# Minimum direct gap among crystals that contain tin

We search 14 crystals that contain tin for a minimum direct gap of 1.82 eV, within 0.09 eV. The calculations use PBEsol in VASP. One candidate is done at a time. The table lists the formation energy of each candidate. The values come from earlier calculations.

```
candidate   structure  formation energy (eV/atom)
Si3SnO8          C2/m                       −2.47
SiSn3O8           R-3                       −1.87
Hf2CoAuSn2        R3m                       −0.59
Hf3SnO8          P3m1                       −2.81
BaSrTiSnO6       P4mm                       −2.77
CaSn2PbO6        Amm2                       −1.93
ZrHfSn2O6       Fm-3m                       −2.47
MgScGaSnN4         Pm                       −0.77
Mg2CdSnO4        I4mm                       −1.77
Sn2CN4           Aea2                        0.24
TiSnF6          Fm-3m                       −2.99
ZrPt2SnS8        C2/m                       −0.65
BaCaSn2O6        Pmm2                       −2.26
Mg4TiSnO8        P2/m                       −2.64
```

Among crystals that contain tin, earlier results link the two properties. When the formation energy is higher, the minimum direct gap is mostly smaller. The choice follows this.

For CaSn2PbO6, the first candidate, the calculation gives 2.55 eV. Too high. Next comes a crystal with a higher formation energy, MgScGaSnN4 (−0.77 eV/atom). Result: 1.22 eV. Since the result is too low, the next candidate has a lower formation energy. This is Mg2CdSnO4, with −1.77 eV/atom. Its result: 1.87 eV. The result is within the tolerance. The search ends with this crystal.